This section seeks the biaxial strain in the (0001) plane that brings the minimum direct gap of BaTiO3 (P6_3/mmc) to 1.773 eV within 0.008 eV, using a series of PBEsol calculations in SIESTA. Prior to these calculations, all structures were relaxed with PBE. The set of settings at which calculations were possible is limited to -3, -2, -1 and 0 %.

At 0 %, the initial run yields 1.718 eV. A value that is too low at an extreme setting leaves only one direction open. Accordingly, -2 % was examined next, and it gave 1.833 eV. A straight line through the last two results reaches the target at about -1.0 %. The nearest available setting is -1 %, which gives 1.776 eV. With this result inside the tolerance, the search is complete after three runs.